At which pressure does the density of KLaHf2O6 (Fm-3m) come to 7.82 g/cm³, within 0.02 g/cm³? The question is addressed by calculations with PBE, carried out in VASP 6.6.1. Because the runs were restricted to 0, 3, 6, 9 and 12 GPa, intermediate settings are not considered here.

At 0 GPa, the initial calculation yields 7.45 g/cm³.

It is known that pressure raises the density. With the current value too low, the search therefore continues at 6 GPa, where the result is 7.70 g/cm³.

A linear estimate based on the last two results gives about 8.9 GPa. At 9 GPa, the nearest available setting, the value is 7.82 g/cm³.

With this value inside the tolerance, no further runs are needed.